We looked for a heat capacity at 300 K of 24.86 J/(K·mol of atoms), within 0.10 J/(K·mol of atoms), among 15 crystals that contain selenium. One candidate at a time was calculated with PBEsol in Quantum ESPRESSO. Earlier calculations provide the volume per atom for every candidate. These values are given in the following table.

\begin{tabular}{lr}
\hline
candidate & volume per atom (Å³) \\
\hline
ZnAl2Se4 (I-4) & 23.52 \\
Li2Se (antifluorite) & 17.52 \\
MgZnSe2 (P3m1) & 24.18 \\
ZrSiSe (P4/nmm) & 17.94 \\
La4PSe3 (Pm-3m) & 27.07 \\
NaLiSe (P4/nmm) & 19.71 \\
Ca4Te3Se (Pm-3m) & 29.78 \\
Na2Se (antifluorite) & 25.98 \\
Ba4Se3S (Pm-3m) & 34.45 \\
HfSiSe (P4/nmm) & 17.74 \\
OsSe2 (Pa-3) & 17.42 \\
Cd2TeSe (Cm) & 31.20 \\
BPSe4 (I-4) & 22.25 \\
RbLaSe2 (R-3m) & 33.00 \\
Li4SeS (P4/mmm) & 16.27 \\
\hline
\end{tabular}

Among crystals that contain selenium, a larger volume per atom mostly goes with a higher heat capacity at 300 K, according to earlier results. We use this to guide the search. The first calculation, for HfSiSe, gave 23.04 J/(K·mol of atoms). To raise the result, the next candidate needed a larger volume per atom. La4PSe3, with 27.07 Å³, gave 24.65 J/(K·mol of atoms). From the last two results, a linear estimate puts the target at a volume per atom of roughly 28.29 Å³. Among those left, Ca4Te3Se is nearest with 29.78 Å³. It yielded 24.65 J/(K·mol of atoms). With the result below the target, we turned to Cd2TeSe, whose volume per atom of 31.20 Å³ is larger. It yielded 24.25 J/(K·mol of atoms). For Cd2TeSe, the result went in the wrong direction. The volume per atom alone therefore does not settle the outcome. With the result below the target, we turned to Ba4Se3S, whose volume per atom of 34.45 Å³ is larger. It yielded 24.84 J/(K·mol of atoms). It is therefore the crystal that was looked for. The search required five runs.